# Selecting from crystals of space group F-43m by volume per atom

Among 10 crystals of space group F-43m, one with a volume per atom of 13.0 Å³, within 0.5 Å³, is sought. Candidates are calculated one at a time with PBE in VASP 6.6.1.

Known values of mean atomic mass for the candidates:

```
candidate,mean atomic mass (u)
PtIrSi4,83.27
Si2Sn,58.29
Ta5C,152.79
Ga2N,51.15
TaSiH4,35.51
MoH5,16.83
Zr2NbTe4,112.25
KCaLaFeO6,36.99
CoGeF4,34.59
TaAlO3,51.19
```

Among crystals of space group F-43m, a higher mean atomic mass mostly goes with a larger volume per atom, according to earlier results. The search uses this. The search starts with Ta5C: 18.5 Å³. The value is too high, so PtIrSi4 is tried next for its lower mean atomic mass of 83.27 u. It gives 14.2 Å³. A straight line through the last two results puts the target at a mean atomic mass of about 63.87 u. Of the crystals left, Si2Sn comes nearest (58.29 u), and it gives 21.9 Å³. The step to Si2Sn went away from the target despite the rule of thumb. Since the mean atomic mass is not all that counts, the search goes on. With the value above the target, MoH5 is tried next for its lower mean atomic mass of 16.83 u. The result is 4.8 Å³. Linear estimate from the last two results: a mean atomic mass of about 36.71 u. Next is KCaLaFeO6, nearest at 36.99 u, giving 13.3 Å³. The search therefore ends here with the crystal sought.